**Screening crystals with the hcp structure for a desired maximum zone-centre phonon frequency without LO shift**

The question considered here is which of 10 crystals with the hcp structure reaches a maximum zone-centre phonon frequency without LO shift of 47 cm⁻¹ to within 8 cm⁻¹. Calculations in CP2K with PBE address it, candidate by candidate. For each candidate, the volume per atom has been determined in previous calculations, as summarised in the table below.

```
candidate  volume per atom (Å³)
Sc                       24.702
Ir                       14.485
Ru                       13.878
Pb                       32.050
Re                       14.828
Fe                       10.257
Rb                       92.081
Nb                       18.774
Cs                      118.953
Au                       17.889
```

The choice of candidates draws on earlier results for crystals with the hcp structure, which indicate that a larger volume per atom mostly goes together with a lower maximum zone-centre phonon frequency without LO shift.

1. The search begins with Au, for which the calculation gives 134 cm⁻¹.
2. Since the result exceeds the target, the next candidate is chosen with a larger volume per atom. This is Pb, with a volume per atom of 32.050 Å³, and its calculation yields 65 cm⁻¹.
3. This value is too high, so a crystal with a larger volume per atom is considered next: Rb, whose volume per atom is 92.081 Å³. It gives 46 cm⁻¹.

As this value is within the tolerance of the target, the search is concluded, and this crystal is the one sought.